The question was which of 13 bismuth-doped crystals had a substitution energy of 2.10 eV, within 0.20 eV. I calculated the substitution energy for one candidate at a time with PBE+D3(BJ) in VASP. Values of change in volume per atom for all candidates were available from earlier calculations, as follows:

\begin{tabular}{lrrr}
\hline
candidate & crystal structure & defect & change in volume (\%) \\
\hline
ZrMoS4 & P-6m2 & Bi-doped, cell of 24 atoms & 1.3 \\
PtSeS & P3m1 & Bi-doped, cell of 24 atoms & 3.2 \\
TiSnS4 & P3m1 & Bi-doped, cell of 24 atoms & 1.6 \\
Mo4SeS7 & Pm & Bi-doped, cell of 24 atoms & 5.0 \\
GaIn3TeSe3 & P3m1 & Bi-doped, cell of 32 atoms & -0.6 \\
TiMoSe4 & P-6m2 & Bi-doped, cell of 24 atoms & 5.4 \\
TiNbSn2S8 & P3m1 & Bi-doped, cell of 36 atoms & 1.2 \\
HfPtSnSe6 & P3m1 & Bi-doped, cell of 36 atoms & 0.6 \\
Sb2Te2S & R3m & Bi-doped, cell of 35 atoms & -0.4 \\
VMoSe4 & P-6m2 & Bi-doped, cell of 24 atoms & 4.8 \\
InSe & P6\_3/mmc & Bi-doped, cell of 32 atoms & 1.5 \\
HfTiSe4 & P-3m1 & Bi-doped, cell of 24 atoms & 1.6 \\
NbSnSe2S2 & P3m1 & Bi-doped, cell of 24 atoms & 2.0 \\
\hline
\end{tabular}

In earlier results for bismuth-doped crystals, the substitution energy was mostly higher when the change in volume per atom was larger, which I used to pick the next candidate.

First I calculated Bi-doped TiNbSn2S8. Its substitution energy was 1.57 eV. The result fell short, so the next pick was Bi-doped NbSnSe2S2, which has a larger change in volume per atom (2.0 %). That gave 1.93 eV. With this crystal inside the tolerance, the search was complete after two runs.